Let's find which of 12 crystals that contain tellurium reaches a maximum zone-centre phonon frequency without LO shift of 341 cm⁻¹, within 5 cm⁻¹. The maximum zone-centre phonon frequency without LO shift of each candidate comes from Stillinger-Weber in LAMMPS 22 Jul 2025, one at a time.

The mean atomic mass of every candidate is known in advance, so here it is.

```
candidate           mean atomic mass (u)
Zn3CdTe3S (Pmm2)                   90.43
Zn6TeS5 (Cm)                       56.68
Zn3Cd3TeS5 (P3m1)                  68.44
Zn4TeSe3 (R3m)                     78.25
Hg5TeSe2S2 (I-4m2)                135.26
Zn5Te2SeS2 (Imm2)                  72.52
Zn4Cd4Te7S (Cm)                   102.28
CdHg2Te2S (Imm2)                  133.47
Zn4TeSe2S (Pmm2)                   72.39
Hg4Te2SeS (R3m)                   146.07
Zn5CdTeS5 (P3m1)                   60.60
ZnHg4Te5 (Imm2)                   150.57
```

So for crystals that contain tellurium, the earlier results suggest a rule: when the mean atomic mass is higher, the maximum zone-centre phonon frequency without LO shift is mostly lower. We use that to pick candidates. We start with Zn6TeS5, and its maximum zone-centre phonon frequency without LO shift comes out at 456 cm⁻¹. Since that's too high, we look for a higher mean atomic mass. For CdHg2Te2S the mean atomic mass is 133.47 u, and the result is 344 cm⁻¹. Since the result is within the tolerance of the target value, this is the crystal we wanted.